Search over strain along [0001] under uniaxial stress for a given uniaxial stress of Th2Sn3Bi3 (R-3m)

This part of the data set records a search for the strain along [0001] under uniaxial stress that brings the uniaxial stress of Th2Sn3Bi3 (R-3m) to −1.056 GPa, to within 0.200 GPa, using calculations with PET-OMat-S in UPET 0.3.1. Runs can be carried out at -3, -1.5, +1.5 and +3 % and at no other settings.

The initial run is made at +3 % and gives 2.046 GPa. The value so far was too high, and since more stretching needs more tensile stress, the search moved to +1.5 %, which gave 1.062 GPa.

According to a linear estimate based on the last two runs, the target is reached at about −1.7 %. The nearest available setting is −1.5 %, where the result is −1.193 GPa. As this lies within the tolerance of the target, the search ended at this point.